Goal for LuRu3B2 (P6/mmm): find the biaxial strain in the (0001) plane that gives a volume per atom of 12.885 Å³, to within 0.050 Å³. Runs are done in GPAW at the PBEsol level. Calculations are limited to -3, -1.5, 0, +1.5 and +3 %.

At −3 % the result is 12.188 Å³. So far the value is too low. Known from physics: stretching a crystal usually gives it more volume. Next run uses 0 % and gives 12.668 Å³. Drawing a straight line through the two latest results points to roughly +1.4 %. At +1.5 %, the nearest setting, the value is 12.920 Å³. This meets the target of 12.885 Å³. Search ends.